The task is to find which of 12 crystals of space group R3m has an effective hole mass of 1.0 mₑ, to within 0.1 mₑ. Calculations with r2SCAN in GPAW give the effective hole mass of one candidate at a time. For each candidate, earlier calculations already provide the minimum direct gap. The following table summarises these values.

```
candidate	minimum direct gap (eV)
CuSiAsS	0.61
NaAsCO	3.41
CaZnO2	2.04
Cd2SeS	1.12
CdZnS2	1.79
Al2TeC	0.94
YTaNi2Sn2	0.97
YVNi2Sn2	0.84
Au3AsS3	1.06
Tl3AsO3	2.21
AlGa3P3N	0.55
YNbNi2Sn2	0.97
```

For crystals of space group R3m, earlier results link a larger minimum direct gap to a larger effective hole mass in most cases, and the search relies on this link.

The search starts with Cd2SeS, whose effective hole mass comes out at 0.3 mₑ. Too low, so we pick a crystal with a larger minimum direct gap. The choice is Tl3AsO3, at 2.21 eV, which gives 1.0 mₑ. The search therefore ends with this crystal, after two runs.